Target volume per atom of TaNb3AsP3 (Pmm2): scan over strain along [100] under uniaxial stress

The task was to find the strain along [100] under uniaxial stress at which the volume per atom of TaNb3AsP3 (Pmm2) reached 15.96 Å³, within 0.01 Å³. This was answered with calculations using PBEsol in VASP 6.6.1. Runs were limited to -1.5, -0.75, 0, +0.75 and +1.5 %, and the answer was sought among these settings only.

The first run, at -0.75 %, gave 15.87 Å³. The value at that point was too low. Since stretching a crystal usually gives it more volume, the next run used 0 %, which gave 15.91 Å³. From the last two runs, a linear estimate placed the target near +0.94 %. We used the closest available setting, +0.75 %, and obtained 15.96 Å³. That result was close enough to 15.96 Å³, so the search stopped after three runs.

The following table records every run, in the sequence in which it was done.

| strain (%) | volume per atom (Å³) |
|---|---|
| -0.75 | 15.87 |
| 0 | 15.91 |
| 0.75 | 15.96 |